# Selection of a crystal by formation energy from crystals that contain hafnium

We screen 11 crystals that contain hafnium for a formation energy of -0.761 eV/atom, within 0.090 eV/atom, calculating one candidate after another with r2SCAN in VASP.

The table lists the known mean atomic mass of every candidate.

```
candidate      structure  mean atomic mass (u)
HfSiGe2Sn4O16       Fmmm                  45.1
HfNb2CN2           P-3m1                  67.4
HfNi4P2         P4_2/mnm                  67.9
Zr2HfMoSi4            Pm                  71.2
ZrHfGe2O8            P-1                  45.2
Zr2Hf2NbC3N2        Imm2                  69.6
Hf8C5               R-3m                 114.5
HfGeO4             I-4m2                  52.5
Hf3W3C5               Cm                 104.3
HfCr2           P6_3/mmc                  94.2
HfTiNbMoO8            P2                  45.3
```

For crystals that contain hafnium, earlier results show mean atomic masses and formation energies rising together in most cases, and the choice of candidates follows this. The first candidate is HfGeO4, with a formation energy of -2.767 eV/atom. Too low, so we move to a higher mean atomic mass: Hf3W3C5, with 104.3 u, gives -0.580 eV/atom. A straight line through the last two results puts the target at a mean atomic mass of about 100.0 u. Of those left, HfCr2 comes nearest (94.2 u) and gives 0.118 eV/atom. The result for HfCr2 moved away from the target, against the rule of thumb, so the mean atomic mass does not decide alone. The search continues. To lower the result, Zr2HfMoSi4 is chosen for its lower mean atomic mass of 71.2 u. It gives -0.713 eV/atom. The result meets the target of -0.761 eV/atom within tolerance, and the search ends with this crystal after four runs.